The search concerned LuGa3O6 (Cm): at which biaxial strain in the (010) plane would its minimum direct gap be 2.076 eV, within 0.010 eV? It was carried out with PBE in VASP. Only the settings -1.2, 0, +1.2 and +2.4 % were open to calculation.

Starting at -1.2 %, the calculation gave 2.305 eV. The first run used the extreme setting at one end of the available range, and its value was already too high. Only settings on one side of it could therefore bring the value down, and the next run used 0 %, which gave 2.249 eV. The last step had gone the right way but not far enough, so the next run went further, to +1.2 %, and gave 2.171 eV. The last two runs, joined by a straight line, pointed to about +2.7 %. The next run was therefore made at +2.4 %, the nearest setting available, and gave 2.079 eV. This lay within the tolerance of the target, and the search ended there after four runs.